The question here is at which biaxial strain in the (0001) plane the minimum direct gap of ZnSe (wurtzite) reaches 1.062 eV, within 0.010 eV. I answered it with PBEsol calculations in VASP 6.6.1. Only a fixed set of settings could be run, namely 0, +1, +2 and +3 %.

I began at 0 %, which gave 1.275 eV.

Since the first result, taken at the outermost setting, was too high, only one direction was left to explore. The next run used +1 % and returned 1.258 eV.

The direction was correct, the distance not. At +2 %, further along, the result was 1.162 eV.

From a straight line through the previous two runs, I estimated about +3.0 %. The nearest setting available was +3 %, where the value came out as 1.066 eV.

The result meets the target of 1.062 eV within the tolerance, which ended the search after four runs.